The question here is which of 13 crystals of three elements has a refractive index of 1.976, within 0.050. The refractive index is calculated one candidate at a time with r2SCAN+D3(BJ)-ATM in the unnamed code. The geometries were taken from an earlier relaxation with r2SCAN.

The table below gives the band gap of the candidates, as obtained in earlier calculations.

| candidate | band gap (eV) |
|---|---|
| ScCuS2 (I-42d) | 1.287 |
| TiSiO4 (F-43m) | 4.580 |
| Sr3Ta2O8 (R-3m) | 4.879 |
| HfSi3O8 (C222) | 5.380 |
| Ba3P2O8 (R-3m) | 5.932 |
| Zn2SeS (I-42d) | 2.241 |
| Na2SeO4 (Fddd) | 4.378 |
| LaCuO2 (R-3m) | 2.735 |
| HfSn3O8 (P2) | 3.030 |
| Ga2TeS2 (I4_1md) | 2.485 |
| Mg2SeS (I-42d) | 3.635 |
| AgGaS2 (R-3m) | 1.241 |
| YNbO4 (C2/m) | 3.837 |

Among crystals of three elements, a larger band gap has mostly gone together with a lower refractive index in earlier results. The search uses this as a guide. Starting with HfSi3O8, we obtain a refractive index of 1.845. The result lies below the target. We therefore move to a smaller band gap and calculate Sr3Ta2O8 (4.879 eV), which yields 1.827. This does not follow the rule of thumb: Sr3Ta2O8 takes the result away from the target. Other factors besides the band gap play a part, and the search goes on. To bring the value up, we go to a smaller band gap. The candidate Na2SeO4, at 4.378 eV, gives 1.546. For Na2SeO4 the value moved the wrong way, which shows that the band gap is not the only factor. The search continues from here. Since the value is too low, the next candidate is Ga2TeS2, with a smaller band gap of 2.485 eV. Its result is 2.415. A straight line through the last two results places the target at a band gap of about 3.441 eV. The closest remaining candidate is Mg2SeS (3.635 eV), which gives 2.004. Since this is within the tolerance of the target, no further crystals need to be examined.